Strain along [0001] under uniaxial stress required for a given mean nearest-neighbour distance of TiTaCo8Cu2 (R3m)

The task is to determine the strain along [0001] under uniaxial stress at which the mean nearest-neighbour distance of TiTaCo8Cu2 (R3m) reaches 2.438 Å, within 0.002 Å. This is addressed by calculations with MACE-MPA-0 in MACE. Only the following settings can be evaluated: -3, -2, -1 and 0 %.

A first calculation at -1 % yields 2.453 Å.

With the result too high, the next setting is chosen on the side indicated by physics: stretching a crystal usually moves its atoms apart. The run at -3 % returns 2.424 Å.

A linear estimate from the last two runs places the target near -2.0 %. The run is therefore made at -2 %, the closest available setting, and gives 2.438 Å.

This meets the tolerance, and the search is complete after three runs.